**Which biaxial strain in the (0001) plane gives B2PN (P3m1) the band gap I want**

Goal: a band gap of 0.26 eV for B2PN (P3m1), within 0.02 eV, by adjusting the biaxial strain in the (0001) plane. Calculations: PBE, GPAW 26.7.0. I have -0.75, 0, +0.75 and +1.5 % to choose from when setting up runs, and nothing in between.

First run: 0 %, result 0.44 eV. That is too high, and one run does not show which way to go, so I tried +0.75 %. It gives 0.60 eV.

From a linear estimate over the last two runs, the target should be near -0.84 %. The nearest setting I can use is -0.75 %: 0.27 eV. The target of 0.26 eV is met within the tolerance, and the search stops.